I want to find which of 10 crystals of two elements has a density of 5.4 g/cm³, within 0.4 g/cm³. I calculate the density one candidate at a time with MS2 in GPAW.

The candidates and their mean atomic masses, which are already known:

| candidate | mean atomic mass (u) |
|---|---|
| ZnPt3 (Cu3Au type) | 162.66 |
| CuSn2 (fluorite) | 100.32 |
| Rh2P (antifluorite) | 78.93 |
| HfO2 (P4_2/nmc) | 70.16 |
| Cu3Sb (Fm-3m) | 78.10 |
| GePb (zinc blende) | 139.91 |
| MnZn (CsCl type) | 60.16 |
| ZnO (wurtzite) | 40.69 |
| CuPt3 (Cu3Au type) | 162.20 |
| AgPt (WC type) | 151.48 |

In earlier results for crystals of two elements, the mean atomic mass and the density mostly rise together, with a higher mean atomic mass usually meaning a higher density. This guides my choice. I start with CuSn2, which gives 7.7 g/cm³. Too high, so I move to a lower mean atomic mass and pick Rh2P (78.93 u). The result is 9.4 g/cm³. Against the rule of thumb, Rh2P takes the value further from the target. So the mean atomic mass is not the only factor, and the search continues. To bring the value down I go to a lower mean atomic mass: ZnO at 40.69 u gives 5.7 g/cm³. That matches the target of 5.4 g/cm³, so the search ends here after three runs.